## Finding the thickness of a film with (001) faces that gives ZrVP (Pnma) the mean nearest-neighbour distance we want

Which thickness of a film with (001) faces gives ZrVP (Pnma) a mean nearest-neighbour distance of 2.476 Å, to within 0.001 Å? We find out by calculating with PBEsol in the unnamed code. Here the calculations cover 3.9, 7.8, 11.7 and 15.6 Å and no other settings.

At 3.9 Å, our first calculation gives 2.464 Å. Starting at an end of the range, we get a value that is too low. That leaves one direction to search in. 11.7 Å comes next and gives 2.483 Å.

The target falls between what we get at 3.9 Å and at 11.7 Å. We try 7.8 Å, in between, and it gives 2.476 Å. We now hit 2.476 Å within the tolerance, which finishes the search after three runs.